To establish the share of Se replaced by S that gives Cd4TeSe3 (Pmm2) a lattice parameter a of 4.3067 Å (tolerance 0.0060 Å), a series of LDA calculations was performed with CP2K 2026.2. Runs are available at 0, 33.3, 66.7 and 100 % and at no other settings.

We began at 66.7 %, which yielded 4.2650 Å. The result lies below the target. To establish the trend, a second point was calculated at 100 %, giving 4.2210 Å. From a linear estimate through the last two runs, the target should be reached at roughly 35 %. At 33.3 %, the closest accessible setting, the value was 4.3054 Å. With this value inside the tolerance, the search was concluded.